## Debye temperature across crystals that contain aluminium: finding a crystal with a set value

We are given 10 crystals that contain aluminium and need one with a Debye temperature of 215.03 K, to within 10.00 K. Candidates are calculated one by one using PBEsol in the unnamed code.

From earlier calculations we already have the volume per atom for every candidate:

| candidate | volume per atom (Å³) |
|---|---|
| AlGaCu2O4 (P2/m) | 10.406 |
| LiAlCd2Se4 (I-42m) | 25.420 |
| AlGa3PN3 (Cm) | 13.090 |
| AlB2Sb3 (C222_1) | 21.247 |
| Ti2Al2Cu2PdPt (P-4m2) | 14.074 |
| Al5RuW2 (P4/mmm) | 14.704 |
| Al2AsP (R3m) | 21.614 |
| Y3AlO6 (R3) | 12.472 |
| AlAg (P-3m1) | 16.325 |
| TiNbAl6 (Cmmm) | 15.621 |

To guide the choice, we use a trend from earlier results for crystals that contain aluminium: those with a larger volume per atom mostly have a lower Debye temperature.

1. For Ti2Al2Cu2PdPt, the first candidate, the result is 321.99 K.
2. To bring the result down, the search picks a crystal with a larger volume per atom: AlAg (16.325 Å³). It gives 260.07 K.
3. Too high, then. Next is AlB2Sb3, whose volume per atom of 21.247 Å³ is larger, and it yields 377.09 K.
4. Here the rule of thumb fails: AlB2Sb3 lies further from the target, so more than volume per atom matters. The search proceeds. To bring the value down, LiAlCd2Se4 is calculated (volume per atom 25.420 Å³, larger): 210.67 K.

That result matches the target of 215.03 K, and the search stops after four runs.